## Strain along [110] under uniaxial stress as a route to a target transverse strain in Ni3Cu (I4/mmm)

At which strain along [110] under uniaxial stress does the transverse strain of Ni3Cu (I4/mmm) reach −0.451 %, within 0.090 %? Calculations with PBE in VASP 6.6.1 answer this. Runs could be performed at -3, -1.5, +1.5 and +3 % and at no other settings.

The search begins at −3 %, which gives 0.881 %. The value so far was too high. Since a crystal that is stretched in one direction usually shrinks across it, the next run moved to +1.5 %, which gave −0.463 %. Since this is within the tolerance of the target value, the search was complete after two runs. Between the runs, interpolation gives about +1.46 % as the point where −0.451 % is reached exactly.